This section describes how I searched for the biaxial strain in the (10-10) plane at which the density of SrAlGeH (P3m1) equals 3.979 g/cm³ within 0.006 g/cm³, with calculations at the SevenNet-0 level in SevenNet 0.13.0. Only -1, 0, +1 and +2 % can be used as settings.

The first run, at 0 %, gives 3.933 g/cm³.

I found the value to be too low. As stretching a crystal usually lowers its density, the next setting to try was -1 %, and it gave 3.976 g/cm³. That is close enough to the target of 3.979 g/cm³, and no further runs were needed.